## Locating a crystal with a chosen band gap among crystals that contain selenium

The question here is which of 12 crystals that contain selenium has a band gap of 1.54 eV to within 0.06 eV. We calculate the band gap candidate by candidate with PBE, using Quantum ESPRESSO 7.5.

The following table collects the formation energy for each candidate, as obtained in earlier calculations.

| candidate | formation energy (eV/atom) |
|---|---|
| Cu2GePbSe4 (I-4) | -0.220 |
| Zn7Te5Se2 (R3m) | -0.507 |
| ZnCd3Se4 (P-43m) | -0.631 |
| LiInSe2 (I-42d) | -0.880 |
| VCu3Se4 (P-43m) | -0.489 |
| ZnCd2SeS2 (P3m1) | -0.667 |
| Cd3Hg3Se5S (P3m1) | -0.398 |
| Mg2Pb3Se2S3 (R3m) | -0.823 |
| WSe3 (P4/ncc) | -0.101 |
| CdPtSe2 (P-3m1) | -0.201 |
| Hg5TeSe2S2 (R3m) | -0.138 |
| MgZn3Se4 (P-43m) | -0.831 |

Earlier results for crystals that contain selenium show that those with a higher formation energy mostly have a smaller band gap, and we use this to guide the choice among them. For Hg5TeSe2S2, the first candidate, we obtain 0.00 eV. The value lies below the target, so we move to LiInSe2, whose lower formation energy of -0.880 eV/atom should help. It gives 1.57 eV. This is within the tolerance of the target value, so this crystal is the one we were looking for, found after two runs.